### Setting the biaxial strain in the (10-10) plane to reach a chosen density in Nb2CN (P-3m1)

At which biaxial strain in the (10-10) plane does the density of Nb2CN (P-3m1) come to 8.123 g/cm³? We accept results within 0.010 g/cm³. The calculations use r2SCAN in VASP. The runs are limited to -0.75, 0, +0.75 and +1.5 %.

The first run is at 0 %. It gives 8.045 g/cm³.

It is known that stretching a crystal usually lowers its density. The current value is too low, so the next setting was -0.75 %. This run gave 8.128 g/cm³.

This is within the tolerance, and the search is finished.